**Screening of crystals that contain tin for a target mean nearest-neighbour distance**

It was to be determined which of 10 crystals that contain tin has a mean nearest-neighbour distance of 2.2144 Å within 0.0300 Å. Candidates were calculated one after the other using GPAW at the RPBE+D3 level. For all candidates, the mean atomic mass was known beforehand. The values are given below.

| candidate | mean atomic mass (u) |
|---|---|
| SiSnC2 (R3m) | 42.7 |
| SnPbP2 (P3m1) | 97.0 |
| SnPbBiP (R3m) | 141.5 |
| SnPbAsP (R3m) | 108.0 |
| Li2LaSn (Heusler) | 67.9 |
| SiSnC2 (P3m1) | 42.7 |
| KLaSn2O6 (P4/mmm) | 51.1 |
| Si2SnC3 (P3m1) | 35.2 |
| SnSe2 (P6_3mc) | 92.2 |
| SnPbSbP (R3m) | 119.7 |

For crystals that contain tin, it was found earlier that the mean nearest-neighbour distance is mostly larger where the mean atomic mass is higher. This trend is used in selecting candidates.

The first candidate was Li2LaSn, for which a mean nearest-neighbour distance of 3.0432 Å was obtained. A result above the target was obtained, so Si2SnC3 was selected, having a lower mean atomic mass of 35.2 u. The calculation gave 1.8391 Å. A result below the target was obtained, so SiSnC2 (R3m) was selected, having a higher mean atomic mass of 42.7 u. The calculation gave 1.9621 Å. A linear estimate from the last two results placed the target at a mean atomic mass of about 58.1 u. The nearest candidate left was KLaSn2O6 (51.1 u), which gave 2.2109 Å. The target of 2.2144 Å is thus met within the tolerance, and the search is concluded after four runs.